# Search for a target volume per atom among crystals of two elements

This entry documents a search among 9 crystals of two elements for a volume per atom of 10.445 Å³ (tolerance 0.600 Å³), evaluating candidates individually with r2SCAN in VASP. For every candidate, the mean atomic mass is available in advance, as shown here.

```
candidate   structure  mean atomic mass (u)
InSb             Pmna                118.29
Si2Pb            P3m1                 87.79
NiSi           P4/mmm                 43.39
TiO2         I4_1/amd                 26.62
TaW         CsCl type                182.39
ScAl3      Cu3Au type                 31.48
MgCd        CsCl type                 68.36
KB6             Pm-3m                 14.85
Si2Ge        I4_1/amd                 42.93
```

In earlier results for crystals of two elements, the volume per atom was mostly larger when the mean atomic mass was higher. This tendency is used to select among the candidates.

The first candidate is Si2Pb, with a volume per atom of 25.819 Å³.

As the result exceeds the target, the next candidate should have a lower mean atomic mass. KB6, with 14.85 u, yields 10.680 Å³.

With this result the target of 10.445 Å³ is met within the tolerance, and this crystal is therefore the answer.